Progress on adjusting pressure to bring the lattice parameter c of WMoN2 (P-6m2) to a target value

We want to find the pressure at which the lattice parameter c of WMoN2 (P-6m2) comes to 17.05 Å, to within 0.01 Å, using r2SCAN calculations in VASP. Only the settings 0, 5, 10 and 20 GPa are available for runs.

The search begins at 0 GPa, with a result of 17.26 Å.

Our current value was too high. Physics helps here: pressure usually shortens the lattice parameters. That fixes the side of the next setting, 5 GPa, and the run there gave 17.20 Å.

From a linear estimate through the last two points, the target lies near 17.5 GPa. We ran the closest available setting, 20 GPa, and obtained 17.05 Å.

That meets the target of 17.05 Å within the tolerance, which ends the search after three runs.